I went looking among 14 crystals of space group C2/m that contain oxygen for one with a transverse speed of sound of 2.56 km/s (tolerance 0.07 km/s), running the unnamed code with PBEsol on one candidate after another. Earlier calculations give the volume per atom for each candidate, as follows:

| candidate | volume per atom (Å³) |
|---|---|
| Sr4MnCuO6 | 14.34 |
| Lu2Sn2O7 | 15.44 |
| MgTa2O6 | 12.33 |
| In2Ag3BiO6 | 15.69 |
| La2YCu3O6 | 16.77 |
| La2AlGaO6 | 11.24 |
| Ba2Cu2O3 | 20.49 |
| Nb2Mn2O7 | 13.81 |
| Ba2Sn3O8 | 16.08 |
| NaCu7O4 | 13.33 |
| MgSb2O6 | 12.46 |
| ScInCu2O4 | 13.13 |
| Mg2Nb2O7 | 13.47 |
| NaLiAl2O4 | 8.85 |

From what we already know about crystals of space group C2/m that contain oxygen, a lower transverse speed of sound usually comes with a larger volume per atom. That guided the next pick. I started with Nb2Mn2O7, whose transverse speed of sound came out at 1.89 km/s. As the last result was too low, the search moved to a smaller volume per atom and took MgTa2O6 (12.33 Å³), giving 2.59 km/s. So this is the crystal I was looking for, and I stopped after two runs.